**Volume per atom of Mg2ZnO3 (P-3m1) and the strain along [1-100] under uniaxial stress required for a given value**

The volume per atom of Mg2ZnO3 (P-3m1) is to be brought to 9.50 Å³, within 0.01 Å³, by adjusting the strain along [1-100] under uniaxial stress. Each run is an r2SCAN calculation in VASP 6.6.1. Only the settings -0.8, 0, +0.8 and +1.6 % may be used for the runs.

The first calculation, at 0 %, yields 9.41 Å³. The value so far is too low. Since stretching a crystal usually gives it more volume, the next setting is +1.6 %, which gives 9.50 Å³. That result lies within the tolerance, and the search is complete.